The question here is at which biaxial strain in the (10-10) plane the effective hole mass of Rh2O3 (R-3c) reaches 2.441 mₑ, within 0.010 mₑ. I answered it with PBE calculations in VASP. The structures used here come from an earlier relaxation with PBEsol. Runs are possible only at the following settings: 0, +0.5, +1 and +1.5 %.

The first calculation is at 0 %. The result is 2.256 mₑ.

The first result, taken at the outermost setting, was under the target. The search can only move one way from there, so +1 % followed, giving 2.370 mₑ.

I drew a straight line through the last two results. It meets the target at about +1.62 %. The nearest setting is +1.5 %, which gives 2.446 mₑ.

This is within the tolerance. The search is complete.

The runs described so far are listed below. The first run is at the top.

| strain (%) | hole mass (mₑ) |
|---|---|
| 0 | 2.256 |
| 1 | 2.370 |
| 1.5 | 2.446 |